**Adjusting the biaxial strain in the (001) plane to obtain a chosen product of resistivity and mean free path for YIn3 (Cu3Au type)**

This study searches for the biaxial strain in the (001) plane that brings the product of resistivity and mean free path of YIn3 (Cu3Au type) to 10.83 ×10⁻¹⁶ Ω m², to within 0.02 ×10⁻¹⁶ Ω m², using PBEsol calculations in the unnamed code. Runs can be performed at -0.5, 0, +0.5 and +1 %, and at no settings in between.

Starting from 0 %, the first result is 10.95 ×10⁻¹⁶ Ω m². The result exceeds the target, and one run is not enough to tell which way to go. At +1 %, the second run yields 11.24 ×10⁻¹⁶ Ω m². A linear estimate from the last two results places the target near -0.41 %, so the next run is at -0.5 %, the closest available setting. It yields 10.82 ×10⁻¹⁶ Ω m². The result lies within the tolerance, and the search is complete after three runs.